Using GPAW with GLLB-SC, we calculate the effective electron mass of 11 crystals that contain silicon one at a time, until one reaches 0.279 mₑ within 0.010 mₑ. All structures had first been relaxed with LDA, and the calculations were then done on those structures.

Earlier calculations provide the band gap of every candidate, which we collect here.

```
candidate   structure  band gap (eV)
Si2CO6             C2          10.33
Si7SnC8          P3m1           1.43
HfSi5N8           I-4           5.89
HfSiC2           P3m1           2.32
SiO2           P3_221           9.97
Zn4SiGe3N8         P1           3.82
Si2SnO6            C2           6.55
Si3Ge3N8           C2           4.96
Sc2ZnSiO6        I4/m           4.61
Zn2SiGeN4          Pc           4.47
Si2Ge3Sn         Imm2           0.51
```

The choice is guided by what earlier results show for crystals that contain silicon. Within this group, a larger band gap mostly comes with a larger effective electron mass. The calculation for HfSi5N8 comes first and gives 0.482 mₑ. Since the value is too high, the next candidate should have a smaller band gap. We take Zn4SiGe3N8, with 3.82 eV, which gives 0.244 mₑ. The last two results give a linear estimate. The target should lie at a band gap of about 4.12 eV. Among those left, Zn2SiGeN4 is closest at 4.47 eV. It yields 0.278 mₑ. Since this falls within the tolerance, this crystal is the answer, found after three runs.